Our goal is to find, among 8 single layers, a crystal with an effective electron mass of 0.15 mₑ, to within 0.02 mₑ. The effective electron mass is calculated with LDA in GPAW, one candidate at a time. We took the structures as relaxed with r2SCAN+D3(BJ) and did not relax them again.

From earlier calculations, we already know the band gap of each candidate:

```
candidate   band gap (eV)
BiBr3                 2.9
WMoSe4                1.5
MgI2                  3.8
HfPtSe2S2             0.5
W2MoSeS5              1.7
WTeSe                 1.4
BiSb3Te5Se            0.7
AlSe                  1.5
```

For single layers, earlier results suggest that a larger band gap mostly goes with a larger effective electron mass. That tells us which candidate to try.

Starting with BiSb3Te5Se, the effective electron mass is 0.10 mₑ. This is below the target. The next crystal is WMoSe4, whose band gap of 1.5 eV is larger. It gives 0.44 mₑ. The result exceeds the target, so a smaller band gap is needed. WTeSe has 1.4 eV and gives 0.36 mₑ. One thing to write down before we move on: this search finished without a hit. The rule we searched by and the numbers so far both point to a band gap between 0.7 eV and 1.4 eV, yet none of the candidates left untried has one in that range. Of everything we ran, BiSb3Te5Se came closest, at 0.10 mₑ.